# Locating a crystal with a set minimum direct gap among crystals of three elements

Among 11 crystals of three elements, one with a minimum direct gap of 3.978 eV (tolerance 0.200 eV) is sought. Candidates are calculated one by one using HSE06 in VASP 6.6.1. The crystal structures were relaxed with LDA beforehand.

The mean atomic mass is already known for all candidates and is listed as follows.

| candidate | structure | mean atomic mass (u) |
|---|---|---|
| Cd4SeS3 | P3m1 | 78.1 |
| ScAlO3 | R3c | 24.0 |
| ZrSnO4 | Cmmm | 45.7 |
| TaNbN2 | Imm2 | 75.5 |
| NbAlO4 | Cmmm | 30.6 |
| Li8GeO6 | P6_3cm | 14.9 |
| Ta3NbO10 | Pm | 56.8 |
| CdPbTe2 | P3m1 | 143.7 |
| Zn4SeS3 | P3m1 | 54.6 |
| LaLuO3 | P3m1 | 72.4 |
| InAlN2 | P3m1 | 42.5 |

In earlier results for crystals of three elements, mean atomic masses and minimum direct gaps mostly moved in opposite directions: a higher mean atomic mass, a smaller minimum direct gap. This trend guides the selection here. CdPbTe2 is calculated first and gives 1.971 eV. The result is too low. TaNbN2, with a lower mean atomic mass (75.5 u), follows and gives 1.162 eV. TaNbN2 deviates from the expected trend: its value moved away from the target. Mean atomic mass alone does not determine the outcome. Continuing. Since the result is below target, ScAlO3 is chosen for its lower mean atomic mass of 24.0 u. It gives 6.962 eV. The last two results, joined by a straight line, point to a mean atomic mass of roughly 50.5 u. Next: Zn4SeS3 (54.6 u), result 3.076 eV. A straight line through the last two results puts the target at a mean atomic mass of about 47.5 u. Of the remaining candidates, ZrSnO4 (45.7 u) is nearest. It gives 4.056 eV. The search ends here with this crystal. Total: five runs.